## Setting the biaxial strain in the (001) plane to obtain a target density for C (diamond)

Our question concerns C (diamond): what biaxial strain in the (001) plane brings its density to 3.587 g/cm³, give or take 0.010 g/cm³? To find out, we run PBEsol calculations in Quantum ESPRESSO 7.5. Only -2, -1, 0, +1 and +2 % are available as settings for the runs, and any answer must be chosen from among them.

As a starting point we take 0 %, and the result is 3.555 g/cm³. Our current result is too low, and we know that stretching a crystal usually lowers its density. This tells us which side of the range to search, and the next run, with -2 %, gives 3.682 g/cm³. Because the target falls between the results for -2 % and 0 %, we move to -1 %, between these two settings, and get 3.618 g/cm³. Since -1 % and 0 % are neighbouring settings and neither of their results comes within the tolerance of the target, there is nothing left to try, even though the target of 3.587 g/cm³ lies between them. We therefore record -1 %, with 3.618 g/cm³, as the closest setting, and note that linear interpolation puts the target at about -0.5 %.

The runs discussed so far are summarised below, in the sequence in which they were performed.

| strain (%) | density (g/cm³) |
|---|---|
| 0 | 3.555 |
| -2 | 3.682 |
| -1 | 3.618 |